### Screening of films that contain oxygen for a given electron affinity

The aim was to find which of 9 films that contain oxygen has an electron affinity of 3.04 eV, within 0.10 eV. Candidates were calculated one after another using PBEsol in GPAW. Previous calculations give the band gap of all candidates. They are summarised in the table that follows.

```
candidate	crystal structure	film	band gap (eV)
TiSiO4(110)	Imm2	9.7 Å	0.9
InCuO2(11-20)	R-3m	9.9 Å	0.3
LaNbO4(001)	I4_1/a	11.5 Å	3.9
MgTa2O6(001)	P4_2/mnm	9.2 Å	2.6
KIO3(010)	P2_1/m	9.6 Å	3.4
CaSO4(110)	F-43m	9.0 Å	4.2
BaTa2O6(100)	Pbam	6.1 Å	2.8
SnSiO4(100)	P-42_1m	4.5 Å	2.6
NaSc2AgO4(010)	C2/m	6.4 Å	2.8
```

The search is guided by a trend seen in earlier results for films that contain oxygen. In these, a larger band gap is mostly accompanied by a smaller electron affinity.

The first calculation, for TiSiO4(110), gave 5.34 eV.

Since the value was above the target, we chose a crystal with a larger band gap. The choice was KIO3(010), at 3.4 eV, which gave 3.08 eV.

It is therefore the crystal that was looked for. The search required two runs.